The question is at which biaxial strain in the (100) plane the density of BaTeCNCl (P2_1/m) reaches 3.87 g/cm³, within 0.01 g/cm³. This can be answered with calculations using PBE in VASP. Only the following settings can be run: -2.4, -1.2, 0, +1.2 and +2.4 %.

The first run, at 0 %, gives 3.81 g/cm³. Here it helps to recall that stretching a crystal usually lowers its density. The value is currently too low, so the next run uses -1.2 % and gives 3.87 g/cm³. That counts as a match for the target, and the search is finished after two runs.